The question was which pressure brings the lattice parameter b of H2C3S2 (P2_1/c) to 3.5079 Å, give or take 0.0200 Å. I answered it with r2SCAN+D3(BJ) runs in the unnamed code. We can only run it at 0, 2, 4, 6 and 8 GPa.

The starting point was 8 GPa, which gave 3.4584 Å. The value so far is too low. We know that pressure usually shortens the lattice parameters. So I tried 4 GPa next. It gives 3.5961 Å. From the last two runs, a linear estimate gives roughly 6.6 GPa. So I ran 6 GPa, the nearest setting. That gave 3.5196 Å. This lies within the tolerance of the target. The search took three runs.